# Which of the crystals that contain calcium comes closest to the wanted maximum zone-centre phonon frequency without LO shift

This page tracks a search through 15 crystals that contain calcium for a maximum zone-centre phonon frequency without LO shift of 851 cm⁻¹ within 30 cm⁻¹, with each candidate calculated separately in MACE 0.3.16 at the MACE-MPA-0 level. We start from the bulk modulus of each candidate, which earlier calculations provide, as shown in the following table.

| candidate | bulk modulus (GPa) |
|---|---|
| CaZrSi2 (Amm2) | 81.1 |
| SrCaHf2O6 (Fm-3m) | 167.3 |
| Sr3CaPtO6 (R-3c) | 99.0 |
| CaSnSe2 (R-3m) | 48.8 |
| SrCaHf2O6 (Pmm2) | 137.9 |
| BaCaZr2O6 (Fm-3m) | 155.7 |
| CaSc2Si2O8 (P-3c1) | 77.8 |
| Ca3ZnO4 (P-6m2) | 84.6 |
| Ca3Cu8 (Im-3m) | 61.8 |
| BaCaGe2O6 (P4/mmm) | 158.8 |
| Ca2LaTaO6 (C2/m) | 127.2 |
| CaTi2SnO6 (Fm-3m) | 187.8 |
| CaMg4Ta (P-6m2) | 36.9 |
| Ca3SnO (Pm-3m) | 60.8 |
| SrCaTa2O6 (P4/mmm) | 188.1 |

The choice is guided by a pattern seen in earlier results for crystals that contain calcium: a higher bulk modulus mostly comes with a higher maximum zone-centre phonon frequency without LO shift.

The search begins with Ca2LaTaO6, at 733 cm⁻¹. Below target. A candidate with a higher bulk modulus is taken: BaCaZr2O6, bulk modulus = 155.7 GPa, giving 797 cm⁻¹. A linear estimate based on the last two results points to a bulk modulus of about 179.7 GPa. Among the candidates still open, CaTi2SnO6 (187.8 GPa) is nearest, giving 833 cm⁻¹. This is the crystal we were looking for, so the search ends here, after three runs.